The goal is a mean nearest-neighbour distance of 3.0092 Å for Ge3SnTe4 (C2/m), give or take 0.0007 Å. The question is what strain along [100] under uniaxial stress gets there. We use MACE-MPA-0 calculations in MACE 0.3.16 to find out. Runs were possible at a fixed set of settings only. These were -3.6, -2.4, -1.2 and 0 %.

The first run is at 0 %. It gives 3.0239 Å. The search tries -2.4 % next and gets 3.0142 Å. The reason for this choice is simple. The value was too high, and stretching a crystal usually moves its atoms apart. A straight line through the last two runs hits the target at about -3.6 %. The nearest available setting is -3.6 %. It gives 3.0096 Å. The value is within the tolerance. No further runs are needed.